Aim of this series: pick out, from 10 crystals with the rock-salt structure, a crystal with a volume per atom of 17.5 Å³ within 0.3 Å³, calculating one candidate at a time with SevenNet-0 in SevenNet.

Candidates, with their mean atomic mass already known:

| candidate | mean atomic mass (u) |
|---|---|
| TiSi | 38 |
| TaGe | 127 |
| GaSi | 49 |
| ZrS | 62 |
| MgO | 20 |
| GeS | 52 |
| InAs | 95 |
| YAs | 82 |
| TiTe | 88 |
| YbSe | 126 |

The next candidate was chosen using earlier results for crystals with the rock-salt structure, in which a higher mean atomic mass mostly came with a larger volume per atom.

1. Started with YAs, which gave 25.0 Å³.
2. To bring the value down toward the target, a lower mean atomic mass was tried: TiSi, at 38 u, which gave 16.6 Å³.
3. The last two results, joined by a straight line, placed the target near a mean atomic mass of 43 u. The nearest candidate left, GaSi at 49 u, was run next and gave 17.6 Å³.

That matched the target of 17.5 Å³ within the tolerance, and the search among crystals stopped here.